Which of 12 crystals that contain sodium has a minimum direct gap of 7.01 eV, within 0.10 eV? To answer this, the minimum direct gap of one candidate after another is calculated with PBEsol in VASP.

Earlier calculations provide the formation energy for every candidate. These values are collected in the following table.

| candidate | structure | formation energy (eV/atom) |
|---|---|---|
| NaLaS2 | I4_1/amd | -1.857 |
| Na3AsS3 | R3c | -0.848 |
| NaGaTeS | R3m | -0.652 |
| Na3AlSeC | Ima2 | -0.151 |
| NaSrP | half-Heusler | -0.789 |
| NaPF4 | Cmcm | -2.431 |
| NaSi2N3 | Cmc2_1 | -1.175 |
| Na3Ag2F5 | R-3m | -1.975 |
| Na3ScF6 | P2_1/c | -3.266 |
| Na2Be3S4 | P-6m2 | -0.937 |
| NaLiTa2O6 | Fm-3m | -2.674 |
| Na2S3 | Cmc2_1 | -0.694 |

Among crystals that contain sodium, a higher formation energy has mostly gone together with a smaller minimum direct gap in earlier results, and the search uses this as a guide.

We begin with NaLaS2, for which the calculation gives 2.34 eV.

Since the last result is too low, Na3ScF6 is chosen next for its lower formation energy of -3.266 eV/atom. The calculation gives 6.96 eV.

This is the crystal the search was looking for, so no further candidates need to be checked.